Selecting from crystals that contain indium by band gap

The task is to find which of 12 crystals that contain indium has a band gap of 1.87 eV, within 0.10 eV. The band gap is calculated for one candidate at a time, with HSEsol in the unnamed code. Before these calculations, the structures were relaxed with PBE, which is not the method used for the values themselves. The following list gives the known mean atomic mass for all candidates.

\begin{tabular}{lr}
\hline
candidate & mean atomic mass (u) \\
\hline
Ga3InSb2As2 (P3m1) & 90 \\
GaIn2B3P3N3 (P31m) & 39 \\
Al3Ga2InAs6 (P1) & 65 \\
ScIn2N3 (Cmc2\_1) & 53 \\
Sc4AlInN6 (C2/m) & 34 \\
ZnIn2O4 (spinel) & 51 \\
AlIn2N3 (Cmc2\_1) & 50 \\
GaInO3 (Cm) & 47 \\
Al3In2N5 (R-3m) & 38 \\
Sc3GaIn2N6 (C2/m) & 43 \\
AlIn6N7 (C2/m) & 58 \\
GaIn3As4 (R3m) & 89 \\
\hline
\end{tabular}

Since earlier results for crystals that contain indium show that a higher mean atomic mass mostly comes with a smaller band gap, we choose the next candidate with this in mind.

1. AlIn2N3 is calculated first, and its band gap is 1.47 eV.
2. That is too low, so the next candidate should have a lower mean atomic mass: Sc3GaIn2N6, with 43 u, which gives 1.29 eV.
3. The result for Sc3GaIn2N6 does not follow the expected trend and lies further from the target. So the mean atomic mass is not all that counts, and the search goes on. Since the result is below the target, we turn to a crystal with a lower mean atomic mass, namely Sc4AlInN6 (34 u). It gives 1.95 eV.

This crystal satisfies the target of 1.87 eV, which ends the search.